# Searching crystals of space group Fm-3m that contain cobalt for a target volume per atom

To find which of 13 crystals of space group Fm-3m that contain cobalt reaches a volume per atom of 11.37 Å³ within 0.30 Å³, the candidates are calculated one after another with VASP 6.6.1 at the PBE level. The mean atomic mass of every candidate is already known and is listed in the following table.

| candidate | mean atomic mass (u) |
|---|---|
| Ho6Mn6Al16Co | 62 |
| Co16W6SiGe6 | 87 |
| Sm2Fe8Co13B6 | 54 |
| Co21Mo2B6 | 52 |
| Mn3Co20P6 | 53 |
| Sc2Co21B6 | 48 |
| Zr9In14CoNi6 | 95 |
| Ta6Ga16Co6Ru | 92 |
| Zn7Co8RuSb8 | 84 |
| Tb2Co21B6 | 56 |
| Co21Sn2B6 | 53 |
| Fe2Co21B6 | 49 |
| FeCo3 | 58 |

Earlier results for crystals of space group Fm-3m that contain cobalt show that those with a higher mean atomic mass mostly have a larger volume per atom, and this trend guided the choice of candidates.

1. Sm2Fe8Co13B6 is taken as the first candidate and yields 10.79 Å³.
2. Since the target is undershot, the next candidate is FeCo3, whose mean atomic mass is higher at 58 u, and it returns 11.24 Å³.

This crystal is therefore the one that was sought, and the search ended there.